Finding the pressure that gives ZrHfCl8 (P2) the wanted lattice parameter c

Task: find the pressure at which the lattice parameter c of ZrHfCl8 (P2) reaches 5.88 Å, within 0.04 Å. Calculations use PBE+D3(BJ) in GPAW 26.7.0. We can run at 0, 2, 4 and 8 GPa and at no other setting.

At 2 GPa, the first calculation gives 6.07 Å.
The value so far is too high. Since pressure usually shortens the lattice parameters, the next setting is 8 GPa. It gives 5.76 Å.
By a straight line through the last two results, the target lies at about 5.7 GPa. Closest setting: 4 GPa. It gives 5.94 Å.
No available setting hits the target. 5.88 Å lies between the results of the adjacent settings 4 GPa and 8 GPa, and both are outside the tolerance. The nearer one is 4 GPa, at 5.94 Å. A linear estimate places the target at about 5.3 GPa.

Table of all runs, in the order performed:

```
pressure (GPa)  c (Å)
2                6.07
8                5.76
4                5.94
```